## Tuning the density of states near the Fermi level of TiAu4 (I4/m) through the thickness of a film with (101) faces

At which thickness of a film with (101) faces does the density of states near the Fermi level of TiAu4 (I4/m) reach 0.61 states/eV per atom, to within 0.01 states/eV per atom? Calculations with SOGGA in VASP 6.6.1 answer the question. The structures themselves come from an earlier relaxation with r2SCAN. The available runs cover 6.7, 10.1, 13.5 and 16.9 Å and nothing in between.

We start at 6.7 Å and obtain 0.69 states/eV per atom.
The search began at one boundary of the settings, where the value proved too high. Moving to the only side left, it tries 13.5 Å and finds 0.54 states/eV per atom.
The target lies between the results at 6.7 Å and 13.5 Å, so the next run goes to 10.1 Å, between the two. It gives 0.61 states/eV per atom.
The value meets the target of 0.61 states/eV per atom within the tolerance. The search is complete after three runs.